## Screening films that contain zinc for a given ionisation energy

An ionisation energy of 6.18 eV, within 0.07 eV, is the target. The 14 candidates are films that contain zinc, and each is calculated individually with PBEsol in VASP. For each candidate, the band gap is available from earlier calculations. The table that follows gives these values.

```
candidate         crystal structure    film  band gap (eV)
MgZn3HgS5(11-20)                R3m   3.9 Å           2.42
ZnGeP2(110)                   I-42d   3.8 Å           1.27
Mg3ZnS4(11-20)                P-6m2  10.6 Å           2.09
ZnCN2(110)                    I-42d  15.5 Å           3.06
SrZnAsF(100)                 P4/nmm   4.1 Å           0.90
ZnHgS2(11-20)                   R3m   7.9 Å           1.39
Mg5ZnO6(010)                   Cmmm   6.3 Å           2.28
CdZnS2(11-20)                   R3m   9.8 Å           1.93
Mg3ZnO4(010)                   C2/m   7.5 Å           1.35
MgZn2S3(11-20)                 P3m1   7.7 Å           2.69
ZnIn2Se4(101)                 I-42m  15.3 Å           0.92
La2ZnNiO6(11-20)                R-3   8.2 Å           0.42
ZnBeO2(110)                   I-42d   7.5 Å           2.68
MgZnCdO3(11-20)                P3m1   6.6 Å           1.37
```

For films that contain zinc, earlier results link band gap and ionisation energy. Those with a larger band gap mostly have a higher ionisation energy. This relation guides the choice.

1. The first calculation is for SrZnAsF(100). It yields an ionisation energy of 4.10 eV.
2. A result that is too low calls for a larger band gap. The candidate ZnCN2(110) has 3.06 eV. It yields 6.15 eV.

This crystal is therefore the one that was sought.